**Finding the biaxial strain in the (100) plane that gives Cu4Ag3Pt (Pmm2) a chosen mean nearest-neighbour distance**

Our target is a mean nearest-neighbour distance of 2.664 Å for Cu4Ag3Pt (Pmm2), within 0.001 Å. We vary the biaxial strain in the (100) plane and calculate each setting with EAM in LAMMPS. Here the calculation accepts only a few settings, namely 0, +0.5, +1 and +1.5 %.

At 0 %, our first run yields 2.670 Å. Our first choice is the setting at one end of the range, and the result is too high. Only one side is left to search. We continue with +1 %, which gives 2.658 Å.

A linear estimate from the last two runs points to about +0.50 %. We run at +0.5 %, the closest setting we have, and get 2.664 Å. We are now within the tolerance, so no further run is needed. The search takes three runs in total.